The question was which of 12 crystals that contain arsenic would reach a transverse speed of sound of 3.8 km/s, to within 0.1 km/s. To answer it, the transverse speed of sound was calculated for one candidate after another with r2SCAN, using VASP. Before the search, the mean nearest-neighbour distance of each candidate was collected from earlier calculations:

| candidate | mean nearest-neighbour distance (Å) |
|---|---|
| MgSiAsP (I2_12_12_1) | 2.357 |
| B4As3P (P-43m) | 2.018 |
| GaInCdSiAs4 (I-4) | 2.447 |
| In4AsP3 (Pm) | 2.566 |
| AlGa3SbAs3 (R3m) | 2.492 |
| AlIn2AsP2 (I-4m2) | 2.490 |
| CdSnAs2 (R-3m) | 2.828 |
| AlInAs2 (P-4m2) | 2.514 |
| Al2Ga2SbAs3 (Cmm2) | 2.493 |
| AlGa2Cd3As3Se3 (Cm) | 2.495 |
| KSn2AsBr2 (P-6m2) | 3.096 |
| CdSnAsP (Cc) | 2.562 |

For crystals that contain arsenic, earlier results had shown that a larger mean nearest-neighbour distance mostly went with a lower transverse speed of sound. The next candidate was chosen with this in mind.

For the first candidate, AlIn2AsP2, the transverse speed of sound was 2.9 km/s. To bring the value up, a candidate with a smaller mean nearest-neighbour distance was needed. The choice was MgSiAsP, at 2.357 Å, and its result was 3.4 km/s. Because the result was too low, the search turned to a smaller mean nearest-neighbour distance. B4As3P, with a mean nearest-neighbour distance of 2.018 Å, gave 5.5 km/s. The search was stopped because no untried candidate had a mean nearest-neighbour distance between 2.018 Å and 2.357 Å, which was the range where the results and the search rule placed the wanted crystal. The nearest value found was 3.4 km/s, for MgSiAsP.